Target: a longitudinal speed of sound of 3.037 km/s for NaI (rock salt), give or take 0.100 km/s. The setting to find is the share of I replaced by H. Calculations are done with PBEsol in VASP. The available settings are 0, 25, 50, 75 and 100 %. There are no runs at any other setting.

The first calculation, at 75 %, yields 4.107 km/s. 50 % next, since the result is too high and a single run shows no direction. It gives 3.421 km/s.

Draw a straight line through the last two points: it hits the target near 36 %. We take 25 %, the closest setting, and get 3.035 km/s. Inside the tolerance. The search finishes after three runs.